The aim is to find, among 13 crystals that contain selenium, one whose mean nearest-neighbour distance is 2.541 Å within 0.008 Å. Candidates are done one at a time, with PBE+D3(BJ) in VASP.

The mean atomic mass of each candidate is listed below. These values are already known.

| candidate | structure | mean atomic mass (u) |
|---|---|---|
| NaAlSeO | Pmm2 | 36.2 |
| PtSnTeSeS2 | Pm | 97.4 |
| Se7S | Cm | 73.1 |
| Nb3SnSe2S6 | Pm | 62.3 |
| WMoSe4 | C2/m | 99.3 |
| MgIn2Se4 | spinel | 81.4 |
| Re2Mo2TeSe5S2 | P3m1 | 95.9 |
| GaIn3Se4 | Pm | 91.3 |
| Hf5Te2Se2S6 | Cm | 99.9 |
| HgSe | wurtzite | 139.8 |
| Ti2Se3S | Cm | 60.8 |
| Sb8Se3S9 | Pm | 75.0 |
| ScAuSe2 | P3m1 | 100.0 |

Earlier results for crystals that contain selenium show that a higher mean atomic mass mostly goes with a larger mean nearest-neighbour distance. This guides the choice among the candidates.

The first calculation, for Nb3SnSe2S6, gives 2.485 Å. The value is too low. So the next pick is Se7S, whose mean atomic mass is higher, at 73.1 u. It gives 2.418 Å. Se7S moved the result the wrong way despite its mean atomic mass. The mean atomic mass does not decide everything. The search continues. Next comes Re2Mo2TeSe5S2, chosen for its higher mean atomic mass of 95.9 u because the last result was too low, and it yields 2.499 Å. Joining the last two results with a straight line gives a target mean atomic mass of about 107.7 u. Next is ScAuSe2, the closest left at 100.0 u. It gives 2.605 Å. Since this exceeds the target, the search moves to a lower mean atomic mass. PtSnTeSeS2 has 97.4 u and gives 2.544 Å. This crystal matches the target. The search ends after five runs.